10 crystals that contain caesium are candidates. Target maximum zone-centre phonon frequency without LO shift: 796.14 cm⁻¹, within 100.00 cm⁻¹. Each is calculated in turn with PBEsol in the unnamed code. Candidates and their known mean atomic mass:

| candidate | mean atomic mass (u) |
|---|---|
| CsPH2O4 (P2_1/m) | 28.7 |
| CsCu3S2 (C2/m) | 64.6 |
| Cs5RbBr6 (P-3m1) | 102.5 |
| CsCN (Amm2) | 53.0 |
| CsKNb2O6 (R3m) | 45.4 |
| Cs2ZrBr6 (Fm-3m) | 92.9 |
| CsRbPb2Br6 (Pmn2_1) | 111.2 |
| Cs5AgTe3 (P-62m) | 128.4 |
| Cs4Au6S5 (P31m) | 124.9 |
| CsPH2O4 (P2_1) | 28.7 |

Earlier results for crystals that contain caesium show that those with a higher mean atomic mass mostly have a lower maximum zone-centre phonon frequency without LO shift. This guides the choice.

First candidate: Cs4Au6S5, maximum zone-centre phonon frequency without LO shift 355.78 cm⁻¹.

The result is too low, so Cs5RbBr6 follows, its mean atomic mass lower at 102.5 u. Result 106.93 cm⁻¹.

The result for Cs5RbBr6 goes the wrong way. Mean atomic mass does not decide everything. Search goes on. To bring the value up, a lower mean atomic mass was needed. CsCu3S2, at 64.6 u, was calculated and returned 325.70 cm⁻¹.

The value lies below the target, and a candidate with a lower mean atomic mass is taken: CsKNb2O6 (45.4 u), which gives 842.25 cm⁻¹.

This crystal lies within tolerance of the target, and the search is complete.